For ZnS (R3m), the pressure giving a band gap of 2.51 eV (within 0.03 eV) is determined by a series of PBE+D3(BJ) runs in VASP 6.6.1. Calculations are available for 0, 3, 6 and 12 GPa only.

A first run at 12 GPa gives 2.75 eV.

A value that is too high was obtained in the first run, which used the extreme setting. Only one side is therefore left, and 6 GPa is run next, giving 2.51 eV.

The target of 2.51 eV is met within the tolerance, and the search is stopped.